The target is a volume per atom of 11.75 Å³ ± 0.03 Å³ for GaCuO2 (P3m1). The pressure is varied, and each setting is evaluated with SevenNet-l3i5 in SevenNet 0.13.0. The runs are restricted to the settings 0, 2, 4 and 6 GPa.

An initial calculation at 0 GPa resulted in 12.30 Å³.

As the result is too high and pressure lowers the volume per atom, the search was moved accordingly. With 4 GPa, 11.92 Å³ was obtained.

From a straight line through the last two points, the target is expected at approximately 5.8 GPa, so the nearest available setting, 6 GPa, was used next, giving 11.76 Å³.

The required value of 11.75 Å³ is reproduced within the tolerance. No further settings were tried.

For reference, the runs described above are tabulated below in order of execution.

```
pressure (GPa)  volume per atom (Å³)
0                              12.30
4                              11.92
6                              11.76
```